### Search over biaxial strain in the (110) plane for a target volume per atom in HfAl3 (I4/mmm)

This section determines the biaxial strain in the (110) plane at which HfAl3 (I4/mmm) has a volume per atom of 16.9 Å³, within 0.1 Å³, using r2SCAN in VASP. At present, runs can be set up at 0, +1, +2 and +3 % only.

With the first setting, +1 %, the value is 17.1 Å³. So far the value is too high. Since stretching a crystal usually gives it more volume, the next setting lies on the side that corrects this, and 0 % gives 16.8 Å³. Since the result falls within the tolerance of the target, the search ends. By interpolation, the value of exactly 16.9 Å³ corresponds to about +0.33 %.